I have 12 crystals that contain tin to choose from and want one with a formation energy of −1.7453 eV/atom, within 0.1000 eV/atom. The formation energy is calculated with SevenNet-0 in SevenNet 0.13.0, candidate by candidate.

The following table lists the mean nearest-neighbour distance for every candidate, as known from earlier calculations.

```
candidate	mean nearest-neighbour distance (Å)
Cu3Ag9Sn4 (Pm)	2.84
Si3SnO8 (P2/m)	1.83
Mg2SiSnO6 (R3)	1.90
Sc2Ni2Sn (P4/mbm)	2.63
MgSn4Se2S3 (Cm)	2.73
Cs3SnPb2I9 (P-3m1)	3.42
Zr6SnPbO8F12 (F-43m)	2.21
HfSi2SnO8 (Immm)	1.85
CsRb2Sn3Br9 (P-3m1)	3.17
HfSnO4 (P4/mmm)	2.22
In2Cu3Sn (Amm2)	2.70
FeSn (P6/mmm)	2.67
```

I choose the next candidate using a trend from earlier results: in crystals that contain tin, a larger mean nearest-neighbour distance mostly comes with a higher formation energy.

1. For MgSn4Se2S3, the first crystal I calculate, the result is −0.5912 eV/atom.
2. Too high, so the next candidate should have a smaller mean nearest-neighbour distance. I pick Zr6SnPbO8F12, with 2.21 Å, which gives −3.2628 eV/atom.
3. The linear estimate from the last two results is a mean nearest-neighbour distance of about 2.51 Å. Among the remaining crystals, Sc2Ni2Sn with 2.63 Å is nearest, and its result is −0.6532 eV/atom.
4. To bring the value down, I go to a crystal with a smaller mean nearest-neighbour distance: HfSnO4 (2.22 Å). It gives −2.4511 eV/atom.

The search ends without a match. The rule that guided it, together with the results so far, places the wanted mean nearest-neighbour distance between 2.22 Å and 2.63 Å, and I have no untried candidate in that interval. Of the crystals I computed, HfSnO4 came closest at −2.4511 eV/atom.